A search was undertaken among 10 crystals that contain titanium for a formation energy of -2.899 eV/atom, within 0.100 eV/atom. Candidates are treated individually, with PBEsol in VASP 6.6.1. Earlier calculations provide the volume per atom for every candidate, as set out in the following table.

\begin{tabular}{lrr}
\hline
candidate & structure & volume per atom (Å³) \\
\hline
HfTiSi2O8 & I-4m2 & 10.23 \\
Ti2VMn4W & R-3m & 12.40 \\
Ti3Co8Mo & R3m & 11.65 \\
TiWO4 & P2\_1/c & 10.82 \\
Zr4TiN5 & Immm & 11.36 \\
TiTaMo4 & Cmmm & 15.67 \\
TiNbO4 & P2\_1/c & 11.06 \\
Ti3SiC4 & P-43m & 12.26 \\
HfTiZn2Cu4Se8 & C2 & 21.95 \\
SrTiAl2O6 & R32 & 10.04 \\
\hline
\end{tabular}

For crystals that contain titanium, a larger volume per atom has mostly been accompanied by a higher formation energy in earlier results. This relation is used to direct the search.

The search started from HfTiZn2Cu4Se8, for which the calculated formation energy is -0.565 eV/atom. As the value is too high, the search moved to a smaller volume per atom, taking TiTaMo4 (15.67 Å³). The outcome was -0.176 eV/atom. For TiTaMo4, the rule of thumb did not hold: the result moved away from the target. Evidently more than the volume per atom is involved, and the search proceeds. Since the value exceeds the target, the next candidate was chosen with a smaller volume per atom. This is SrTiAl2O6, at 10.04 Å³, and the result was -2.928 eV/atom. The result matches the target of -2.899 eV/atom, so this is the crystal that was looked for.